Finding the strain along [100] under uniaxial stress that gives GeO2 (rutile) a wanted band gap

We want the band gap of GeO2 (rutile) to be 3.610 eV, within 0.005 eV, and vary the strain along [100] under uniaxial stress to get there. The calculations use mBJ in VASP. Structural relaxation was done first, with PBEsol, and the calculations here were run on the resulting structures. Only the following settings can be run: -2, -1, 0, +1 and +2 %.

At 0 % the result is 3.530 eV.

The result lies below the target. To find the direction, a second point is calculated at +1 %. It gives 3.511 eV.

Since the last step went the wrong way, we try −1 % instead and obtain 3.562 eV.

A straight line through the last two runs reaches the target at about −2.9 %. The nearest available setting is −2 %, which gives 3.613 eV.

Since this lies within the tolerance, the setting is accepted and the search ends.

For reference, here are the runs described above, listed in the order they were done.

| strain (%) | band gap (eV) |
|---|---|
| 0 | 3.530 |
| 1 | 3.511 |
| −1 | 3.562 |
| −2 | 3.613 |